PBE calculations in Quantum ESPRESSO are used to identify, among 12 crystals that contain bismuth, a crystal whose minimum direct gap equals 0.711 eV within 0.100 eV. One candidate is calculated at a time. The formation energy of each candidate, as known from earlier calculations, is listed in the following table.

| candidate | structure | formation energy (eV/atom) |
|---|---|---|
| Zr4Co4BiSb3 | P-43m | −0.66 |
| LiBeBi | P4/nmm | −0.04 |
| Ti3Bi4O12 | C2/m | −2.07 |
| TaPb2BiS6 | C2/m | −0.55 |
| K3Bi | Fm-3m | −0.36 |
| LiScBi2O7 | C2 | −1.49 |
| AlBiO3 | P6_3/mmc | −1.90 |
| LaAlBi2O6 | R3 | −2.07 |
| TlBiSeS | C2/m | −0.44 |
| Li2BiAsF12 | P-1 | −2.24 |
| TaBiO4 | I4_1/amd | −2.10 |
| K2Mg2BiSb | P4mm | −0.54 |

Among crystals that contain bismuth, a smaller minimum direct gap has mostly been found together with a higher formation energy in earlier work. The selection is guided accordingly.

Calculation of the first candidate, Zr4Co4BiSb3, gives 1.185 eV.

As the result is too high, K3Bi is calculated next, its formation energy of −0.36 eV/atom being higher. It yields 0.177 eV.

From a straight line through the two most recent results, a formation energy of about −0.52 eV/atom is expected to meet the target. K2Mg2BiSb (−0.54 eV/atom) comes closest among those left and gives 0.777 eV.

The target of 0.711 eV is thus met by this crystal, and no further candidates were examined.